At which thickness of a film with (100) faces does the mean nearest-neighbour distance of TaW (Cmmm) reach 2.6980 Å, within 0.0020 Å? Calculations with PET-MAD-S 1.6 in UPET answer this. Runs are possible only at 6.4, 8, 9.6 and 11.2 Å.

Starting at 6.4 Å yields 2.6558 Å. With the first run at a limit of the range and its value too low, the remaining choices all lie on one side. The run at 8 Å yields 2.6969 Å. The target of 2.6980 Å is met within the tolerance, and the search is complete after two runs.